We look for the biaxial strain in the (0001) plane that brings the volume per atom of Ni2Pd (CdI2 type) to 12.60 Å³. A deviation of 0.02 Å³ is allowed. The method is MEAM, in LAMMPS. The available settings are -0.75, 0, +0.75 and +1.5 %, and no others.

Start at 0 %. The result is 12.48 Å³.

The current value is too low. Physics tells us that stretching a crystal usually gives it more volume. This points to +0.75 %, which gives 12.60 Å³. That is close enough. The search took two runs.